# Dependence of the volume per atom of Al2In4SbAs5 (Cm) on biaxial strain in the (100) plane

To locate the biaxial strain in the (100) plane that brings the volume per atom of Al2In4SbAs5 (Cm) to 27.2 Å³ (tolerance 0.1 Å³), we carried out a series of r2SCAN calculations with VASP. Calculations are available only at the following settings: -2, -1, 0, +1 and +2 %.

We began at 0 %, which yields 27.5 Å³. Because stretching a crystal usually gives it more volume, a value that is too high indicates on which side the target lies. The next run was therefore made at -2 % and yielded 26.8 Å³.

The straight line through the last two points meets the target at roughly -0.9 %. We therefore ran -1 %, the nearest available setting, and obtained 27.2 Å³. This lies within the tolerance of the target value, and the search therefore stops here.